The task is to find the share of P replaced by Bi at which BaNaP (P-62m) has a lattice parameter a of 8.131 Å, to within 0.030 Å. Calculations with PBEsol, performed in the unnamed plane-wave code, provide the answer. Runs are available at 0, 33.3, 66.7 and 100 % and at no other settings.

At 66.7 %, the calculation yields 8.311 Å. Too high so far. To find out which way the value moves, we try 33.3 % and obtain 8.119 Å. With 8.119 Å at 33.3 %, the target is met.